One candidate at a time, PET-OMat-S calculations in UPET 0.3.1 give the shear modulus of 9 crystals of space group Pmmm that contain tin, until one reaches 34.3 GPa within 1.0 GPa.

The volume per atom of each candidate is known from earlier calculations:

<table>
<tr><th>candidate</th><th>volume per atom (Å³)</th></tr>
<tr><td>La2Sn5Pb</td><td>28.4</td></tr>
<tr><td>Na2In3Sn3</td><td>26.6</td></tr>
<tr><td>MgSnS2</td><td>21.6</td></tr>
<tr><td>CaLaSn5Pb</td><td>28.1</td></tr>
<tr><td>CsSnI2Cl</td><td>44.1</td></tr>
<tr><td>Ti2ZnSn</td><td>17.5</td></tr>
<tr><td>CdSnS2</td><td>22.9</td></tr>
<tr><td>V2GeSn</td><td>16.4</td></tr>
<tr><td>Sn2Pb2TeS3</td><td>28.2</td></tr>
</table>

In crystals of space group Pmmm that contain tin, earlier results link a larger volume per atom mostly to a lower shear modulus. This trend guides which candidate comes next.

The shear modulus of CaLaSn5Pb, the first candidate, comes out as 18.4 GPa. This is too low, so a crystal with a smaller volume per atom is next: Ti2ZnSn, at 17.5 Å³. It gives 51.9 GPa. The last two results, joined by a straight line, point to a volume per atom of about 23.1 Å³. The nearest candidate left is CdSnS2 (22.9 Å³), which gives 23.8 GPa. By a straight line through the two latest results, the target lies near a volume per atom of 20.9 Å³. MgSnS2, at 21.6 Å³, is nearest and gives 30.4 GPa. The search closes without a hit. Its rule and the data so far call for a volume per atom in the range 17.5 Å³ to 21.6 Å³ to reach 34.3 GPa. No untried candidate lies in that range. The best result, from four runs, was 30.4 GPa for MgSnS2.